The task is to find the pressure at which NiSi3P4 (I-42m) has a lattice parameter c of 10.30 Å, to within 0.01 Å. The answer is sought through PBE calculations in VASP. The available runs are limited to the settings 0, 2, 4 and 6 GPa.

Starting at 2 GPa, one obtains 10.37 Å.

The search has so far produced a value that is too high. Because pressure usually shortens the lattice parameters, it proceeds to 4 GPa, where the result is 10.32 Å.

The previous step moved towards the target without reaching it. Continuing to 6 GPa yields 10.26 Å.

Settings 4 GPa and 6 GPa, which are neighbours, give results either side of 10.30 Å, and neither lies within the tolerance, so no setting is found. The closest result is that of 4 GPa, namely 10.32 Å. A straight-line estimate puts the target at about 4.7 GPa.